## Matching a wanted Debye temperature within crystals of space group P-6m2 that contain silver

The task is to find, among 16 crystals of space group P-6m2 that contain silver, one with a Debye temperature of 363 K (within 7 K). Candidates are calculated one by one using PBEsol in the unnamed plane-wave code. The candidates and their known mean atomic mass are as follows.

```
candidate,mean atomic mass (u)
NiAg3,95.6
InCuAg2,98.5
Cu3Ag3Sn2,94.0
Ba2Ag2BiAs,129.1
TiGa2Ag,73.8
InAg2Au,131.9
CoCu2Ag,73.5
Ag2AuPd,129.8
In2Ni3Ag,85.6
InAg6Sn,110.1
TiTaAg2,111.1
TiAl2Ag,52.4
AgSn3,116.0
Al2CuAg,56.3
TiAgPt2,136.5
GaAg2Au,120.6
```

We can use a trend seen before in crystals of space group P-6m2 that contain silver: a higher mean atomic mass mostly comes with a lower Debye temperature. It points to the next candidate.

1. The search opens with TiAgPt2, whose Debye temperature is 259 K.
2. Since the result is too low, we turn to NiAg3, which has a lower mean atomic mass (95.6 u). It gives 280 K.
3. The result is too low. We move to TiGa2Ag, whose mean atomic mass is lower at 73.8 u, and get 360 K.

This crystal meets the target, and we stop.